For Li2S3N2O3 (C2), the strain along [100] under uniaxial stress is varied until the band gap comes within 0.010 eV of 0.294 eV, with each setting calculated in VASP at the PBE level. Prior to these calculations, all structures were relaxed with LDA. Calculations can be performed only at -1, 0, +1 and +2 %.

A first calculation at 0 % yields 0.361 eV.

This value is above the target. Since the direction of the required change cannot be inferred from a single run, a second run is made at -1 %, which gives 0.290 eV. The search therefore ends, the target of 0.294 eV having been reached within the tolerance after two runs.